The question was at which strain along [010] under uniaxial stress the volume per atom of Mo4SeS7 (Cm) reached 17.62 Å³, within 0.01 Å³. I answered it with calculations using PBE+D3(BJ) in GPAW 26.7.0. The set of settings open to calculation was 0, +0.5, +1 and +1.5 %, and nothing else.

The starting point was 0 %, and the run there gave 17.56 Å³. With the result too low, I used the fact that stretching a crystal usually gives it more volume to pick the side of the next step. +1 % gave 17.67 Å³. A linear estimate from the previous two points gave about +0.55 %. I ran the nearest available setting, +0.5 %, which gave 17.62 Å³. With that run inside the tolerance, the search was complete after three runs.

All runs mentioned so far are collected below in the order they were carried out.

| strain (%) | volume per atom (Å³) |
|---|---|
| 0 | 17.56 |
| 1 | 17.67 |
| 0.5 | 17.62 |